This section follows a search for the biaxial strain in the (0001) plane at which the band gap of MoTeSe (P-6m2) equals 0.270 eV within 0.020 eV, using rev-vdW-DF2 in VASP. We cannot choose the setting freely, because runs are possible only at -3, -2, -1 and 0 %.

Our first run is at 0 %. It gives 0.561 eV.

Since the first run, made at the end of the range, gave a value that was too high, every setting that could lower it lies on the same side. We take -2 % next and find 0.406 eV.

From a straight line through the two latest points, the target should lie near -3.8 %. The closest setting available, -3 %, yields 0.260 eV.

This is within the tolerance of the target, so the search ends here.